Using PBEsol in VASP 6.6.1, I searched for the strain along [010] under uniaxial stress at which ZrHf5N6 (P2/m) has a density of 13.01 g/cm³, to within 0.01 g/cm³. The available runs cover -1, -0.5, 0, +0.5 and +1 % and nothing in between.

The first run, at 0 %, gives 12.96 g/cm³. With the value too low, I used what is known from physics: stretching a crystal usually lowers its density. That pointed me to -1 %, and the run gave 13.01 g/cm³. This result meets the target within the tolerance, and two runs were enough.